We run the unnamed code with HSE06 at several values of the biaxial strain in the (110) plane until the mean nearest-neighbour distance of HfSiO4 (I4_1/amd) lies within 0.001 Å of 1.701 Å. Runs are possible only at -2, -1, 0, +1 and +2 %, and the search therefore stays within this set.

The first run, at 0 %, gives 1.705 Å. So far the value is too high. We know that stretching a crystal usually moves its atoms apart. The next run therefore uses −2 % and returns 1.697 Å. A linear estimate from the last two runs places the target near −1.0 %. We run at −1 %, the closest setting available, and obtain 1.701 Å. With this result inside the tolerance around the target of 1.701 Å, the search concludes after three runs.

The table that follows gives the complete list of runs, ordered as we perform them.

\begin{tabular}{lr}
\hline
strain (\%) & mean nearest-neighbour distance (Å) \\
\hline
0 & 1.705 \\
-2 & 1.697 \\
-1 & 1.701 \\
\hline
\end{tabular}